Among 14 crystals of space group P3m1, we look for a minimum direct gap of 1.156 eV within 0.100 eV. Candidates are run one after another, with WC in FLEUR MaX-R8.1. The structures were relaxed beforehand with r2SCAN.

The table lists the known mean atomic mass of every candidate.

```
candidate  mean atomic mass (u)
SiGe2                      57.8
MgCdO2                     42.2
GaAl3N4                    25.8
CdPbS2                     95.9
AlIn2N3                    49.8
CdPbSe2                   119.4
LiAlTe2                    72.3
GaAlP2                     39.7
Al2GaP3                    36.1
Lu2YSc3O9                  47.8
AlGa2Sb3                   88.6
CdPbTe2                   143.7
MgZrN2                     35.9
GaAlN2                     31.2
```

For crystals of space group P3m1, those with a higher mean atomic mass mostly have a smaller minimum direct gap. We use this to choose the next candidate. We start with CdPbSe2, which gives 1.445 eV. Too high. Next is CdPbTe2, whose mean atomic mass is higher, at 143.7 u. The result is 1.223 eV. This is the crystal we wanted. We stop here.